### Adjusting biaxial strain in the (001) plane to reach a target c-axis Drude plasma energy for Nb (bcc)

Calculations with AM05 in SIESTA 5.4.2 are used to find the biaxial strain in the (001) plane that gives Nb (bcc) a c-axis Drude plasma energy of 9.23 eV, with a tolerance of 0.01 eV. Structural relaxation had been carried out beforehand with r2SCAN. Runs are available at -3, -1.5, +1.5 and +3 % and at no intermediate or further settings.

Starting at +3 %, the calculated value is 9.28 eV.

With the first run at the edge of the range giving too high a value, the search could only move in one direction. -1.5 % was therefore used next and gave 9.11 eV.

A straight line through the last two runs reaches the target at about +1.7 %. The nearest available setting is +1.5 %, which gives 9.23 eV.

This is within the tolerance, so the search ends after three runs.